### Finding a crystal with a given formation energy among crystals that contain zirconium

Below, 10 crystals that contain zirconium are examined one at a time until one has a formation energy within 0.100 eV/atom of −3.644 eV/atom. Each formation energy is calculated with MS0 in VASP 6.6.1.

The table below lists the volume per atom of each candidate, taken from earlier calculations.

\begin{tabular}{lr}
\hline
candidate & volume per atom (Å³) \\
\hline
ZrNiSi4 (R-3m) & 15.6 \\
Zr3HfO8 (I-42m) & 11.3 \\
LaZrN2 (R-3m) & 14.5 \\
Zr2GaC (P6\_3/mmc) & 16.9 \\
ZrHfN2O (I4mm) & 17.4 \\
ZrS (zinc blende) & 23.7 \\
ZrHfO4 (I4\_1/a) & 11.2 \\
BaZrPI (R3m) & 29.6 \\
ZrTiGe (P4/nmm) & 18.3 \\
LuZrN2 (R-3m) & 12.5 \\
\hline
\end{tabular}

In earlier results for crystals that contain zirconium, the formation energy was mostly higher when the volume per atom was larger. The next candidate is chosen with this in mind.

1. First we calculate LaZrN2, which gives −1.650 eV/atom.
2. The value is too high, which points to a smaller volume per atom. The next choice, ZrHfO4 at 11.2 Å³, yields −3.695 eV/atom.

This crystal meets the target of −3.644 eV/atom, and the search stops after two runs.